Picking a crystal with a set maximum zone-centre phonon frequency without LO shift from crystals of space group Pm that contain tellurium

The aim is to find, among 10 crystals of space group Pm that contain tellurium, a crystal with a maximum zone-centre phonon frequency without LO shift of 283.7 cm⁻¹ within 5.0 cm⁻¹. Candidates are calculated one after another with PET-MAD-S 1.6 in UPET 0.3.1.

The candidates and their known values of the mean atomic mass are given below.

```
candidate     mean atomic mass (u)
Zn4TeSe2S                       72
Cd8Te3Se3S2                     99
Bi2Sb2Te5Se                    138
Hf2Te3Se                       136
Cd6TeSe3S2                      92
Pt2Te2SeS                      126
Zn8Te3Se3S2                     75
Mg3Zn5Te8                       89
Zn3BeCd4Te8                    105
InGe4Bi3Te10                   128
```

Among crystals of space group Pm that contain tellurium, a higher mean atomic mass mostly goes with a lower maximum zone-centre phonon frequency without LO shift, according to earlier results. The search uses this to choose the next candidate.

Calculating Zn8Te3Se3S2 first gives a maximum zone-centre phonon frequency without LO shift of 296.3 cm⁻¹.

Since the value is too high, we turn to Mg3Zn5Te8, with a higher mean atomic mass of 89 u. The result is 286.3 cm⁻¹.

This crystal is the one that was looked for, and the search ends here.